This search looks for a crystal with an ionisation energy of 8.165 eV, within 0.080 eV, among 8 sheets that contain indium. Each candidate is calculated separately with PBEsol as implemented in GPAW.

The candidates and their band gap, known from earlier calculations, are as follows.

```json
[
  {"candidate": "InBr3", "band gap (eV)": 3.0},
  {"candidate": "ScInSb4Se8Br2", "band gap (eV)": 1.2},
  {"candidate": "BaIn2Te4", "band gap (eV)": 0.6},
  {"candidate": "InI3", "band gap (eV)": 1.8},
  {"candidate": "InCl3", "band gap (eV)": 4.0},
  {"candidate": "In2SbAsTe3Se3", "band gap (eV)": 0.5},
  {"candidate": "InF", "band gap (eV)": 1.8},
  {"candidate": "GaIn2S3", "band gap (eV)": 2.1}
]
```

Within sheets that contain indium, earlier results associate a larger band gap mostly with a higher ionisation energy, which guides the choice.

For the first candidate, InF, the ionisation energy comes out as 4.837 eV. This is below the target, so a crystal with a larger band gap is taken next: InCl3, with a band gap of 4.0 eV. It gives 8.133 eV. The value is within the tolerance of the target, so this is the crystal that was looked for, and two runs were needed.